# Which of the crystals of space group R3m has the wanted effective electron mass?

Among 8 crystals of space group R3m, one with an effective electron mass of 1.062 mₑ, within 0.040 mₑ, is wanted. The calculations are done with WC in SIESTA, candidate by candidate. From earlier calculations, the candidates have the following values of minimum direct gap.

```json
[
  {"candidate": "CdSnTeSe", "minimum direct gap (eV)": 0.9},
  {"candidate": "CsClO3", "minimum direct gap (eV)": 4.7},
  {"candidate": "Zn3Cd2Se2S3", "minimum direct gap (eV)": 0.8},
  {"candidate": "ZnGaTlO4", "minimum direct gap (eV)": 0.4},
  {"candidate": "RbClO3", "minimum direct gap (eV)": 4.6},
  {"candidate": "KClO3", "minimum direct gap (eV)": 4.5},
  {"candidate": "Si9Ge", "minimum direct gap (eV)": 1.3},
  {"candidate": "SrHfO3", "minimum direct gap (eV)": 4.0}
]
```

We can narrow the search with a trend seen in earlier results for crystals of space group R3m: those with a larger minimum direct gap mostly also have a larger effective electron mass.

The first candidate is CsClO3, with an effective electron mass of 1.404 mₑ.

That is too high. Moving to a smaller minimum direct gap, we take SrHfO3, whose minimum direct gap is 4.0 eV. Its result is 0.457 mₑ.

Drawing a straight line through the previous two points, the target should be near a minimum direct gap of 4.4 eV. The nearest remaining candidate is KClO3, at 4.5 eV, which gives 1.072 mₑ.

This result meets the tolerance, so this crystal is the one we wanted.